Screening crystals of space group R3m for a chosen effective hole mass

The aim was to find, among 9 crystals of space group R3m, one whose effective hole mass is 0.831 mₑ to within 0.080 mₑ. I used LAK in VASP and calculated one candidate at a time. The structures used here were relaxed beforehand with r2SCAN. Earlier calculations give the band gap of all candidates, as listed below.

| candidate | band gap (eV) |
|---|---|
| Cd5SeS4 | 1.49 |
| AlAgSeS | 0.39 |
| Sr3VPO8 | 4.38 |
| CsRbBr2O6 | 4.49 |
| AlGa4Sb5 | 0.75 |
| Al3InSb2P2 | 1.17 |
| AlGa3InSb5 | 0.45 |
| Al2PN | 0.34 |
| Sc2AlGa2N5 | 2.01 |

I relied on a trend seen in earlier results for crystals of space group R3m: where the band gap is larger, the effective hole mass is mostly larger as well.

For the first candidate, AlGa3InSb5, the effective hole mass is 0.105 mₑ. Since the result is too low, the next candidate has a larger band gap. I chose Sc2AlGa2N5 (2.01 eV), which gives 0.776 mₑ. So this is the crystal that the search was meant to find, reached after two runs.